## Setting the lattice parameter b of Si7Ge (Pmm2) by adjusting the pressure

At what pressure does Si7Ge (Pmm2) reach a lattice parameter b of 7.6427 Å, to within 0.0050 Å? Calculations with Tersoff in LAMMPS 22 Jul 2025 answer this. The runs are restricted to 0, 1, 2, 3 and 4 GPa. No other settings can be used.

We start at 0 GPa, which gives 7.7210 Å. As pressure usually shortens the lattice parameters, and the result so far is too high, 2 GPa is tried next. It yields 7.6692 Å. A straight line through the last two runs reaches the target at about 3.0 GPa. The nearest available setting is 3 GPa, which gives 7.6450 Å. The result lies within the tolerance, which ends the search after three runs.